Question: which of 11 crystals that contain yttrium has an effective hole mass of 1.153 mₑ, within 0.030 mₑ? The effective hole mass is calculated with PBEsol in the unnamed code, one candidate at a time. The band gap of each candidate is known from earlier calculations. The table lists them.

```
candidate,structure,band gap (eV)
LuYIn2O6,Imm2,2.0
Y3Ga2InN6,P3m1,0.9
Y2GaInN4,R3m,1.0
Y2ScAlO6,P-6m2,3.1
Y2ScGaN4,Cm,0.7
Y3ScGa2N6,Cm,1.7
Y2Al2InN5,R3m,0.6
Y4Cu4SeS3O4,I4mm,1.5
YBiSbBrO4,I4/mmm,0.9
YScTa2O8,Cm,3.7
Y3Sc2GaN6,C2/m,0.4
```

Among crystals that contain yttrium, those with a larger band gap mostly have a larger effective hole mass. The search uses this. Run 1 is Y3Ga2InN6. Its effective hole mass comes out as 0.655 mₑ. Too low, so the search moves to a larger band gap. Y3ScGa2N6 has 1.7 eV and gives 1.105 mₑ. A linear estimate from the last two results gives a band gap of about 1.8 eV. The nearest candidate left is LuYIn2O6 (2.0 eV). Result: 1.321 mₑ. Status: no match. Expected band gap range: 1.7 eV to 2.0 eV, from the results so far and the search rule. Untried candidates in this range: none. Closest result: Y3ScGa2N6, with 1.105 mₑ.